Finding the pressure that gives W (bcc) a chosen longitudinal speed of sound

Target: a longitudinal speed of sound of 5.27 km/s ± 0.01 km/s for W (bcc). Setting varied: pressure. Method: PBEsol, run in VASP. Runs are possible only at the following settings: 0, 2, 4 and 8 GPa.

A first run at 0 GPa yields 5.25 km/s. The value from the first run, taken at an end of the range, is too low. This leaves the settings on one side only, and 2 GPa comes next, giving 5.30 km/s. The search ends without a match. Between 0 GPa and 2 GPa the result passes through 5.27 km/s, but neither run falls within the tolerance. 0 GPa comes closest with 5.25 km/s, and a straight line between the two results suggests about 0.8 GPa.